Here we search 9 crystals of four elements for a band gap of 2.5 eV. The tolerance is 0.1 eV. We calculate one candidate after the other with SCAN in VASP. Before these calculations, the structures had been relaxed with PBE.

Each candidate comes with a known mean atomic mass, listed here:

| candidate | structure | mean atomic mass (u) |
|---|---|---|
| NaLaTi2O6 | Amm2 | 35.4 |
| BiSbN2Cl2 | Cmmm | 71.6 |
| LaAl2BiO6 | P-3m1 | 49.8 |
| ScGaIn3N5 | R3m | 52.9 |
| AlGaInAs3 | P3m1 | 72.7 |
| Mg6ZnCdSe8 | C2/m | 59.7 |
| Hf2TiWO8 | C2/m | 59.7 |
| ZrNiRuSi2 | I-4m2 | 61.4 |
| ScZnInO4 | R3m | 41.3 |

To choose, we use what earlier results show for crystals of four elements. Those with a higher mean atomic mass mostly have a smaller band gap. We begin with Hf2TiWO8 and get 0.0 eV. This is too low, so we go to a crystal with a lower mean atomic mass. That is NaLaTi2O6, with 35.4 u. Its result is 2.5 eV. It meets the target within the tolerance. We have found our crystal.